Setting the volume per atom of HfNb3O8 (Immm) through the pressure

At which pressure does the volume per atom of HfNb3O8 (Immm) come to 12.03 Å³, within 0.03 Å³? I answered this with calculations using PBE in VASP. Only 0, 3, 6 and 12 GPa can be used as settings.

I started at 0 GPa, which gives 12.19 Å³.

At this point the result was too high. It is known that pressure lowers the volume per atom, so the next run used 6 GPa and gave 11.88 Å³.

A straight line through the last two runs reaches the target at about 3.1 GPa. The nearest available setting is 3 GPa, which gives 12.03 Å³.

The value is within the tolerance, so the search was complete after three runs.